Adjustment of strain along [100] under uniaxial stress to reach a prescribed density for PdPt3Si4 (Pm)

At which strain along [100] under uniaxial stress does the density of PdPt3Si4 (Pm) come to 10.87 g/cm³, within 0.01 g/cm³? This is answered by PBE calculations carried out in VASP. Runs are restricted to -2, -1, 0, +1 and +2 %, and no other settings can be used.

The calculation at +2 % yields 10.83 g/cm³. It is known that stretching a crystal usually lowers its density. With the current value too low, 0 % was therefore chosen next, and 10.91 g/cm³ was obtained.

A linear estimate from the last two runs puts the target near +1.0 %. At +1 %, the closest setting available, 10.87 g/cm³ is obtained. This result lies within the tolerance of the target value, so no further runs were made.